We wanted to find the pressure at which the band gap of ZnTe (wurtzite) came to 1.400 eV, within 0.020 eV, and answered this with PBEsol calculations in VASP. The available settings were 0, 1.5, 3 and 6 GPa, and no calculations were made between or beyond them.

The search started with a run at 0 GPa, which gave 1.265 eV. With the first run at the end of the available range and its result too low, every remaining candidate lay on one side. We took 3 GPa next and obtained 1.524 eV.

From the last two runs, a linear estimate put the target at about 1.6 GPa. The nearest setting we could use was 1.5 GPa. It gave 1.401 eV. This fell within the tolerance, so the search was complete after three runs.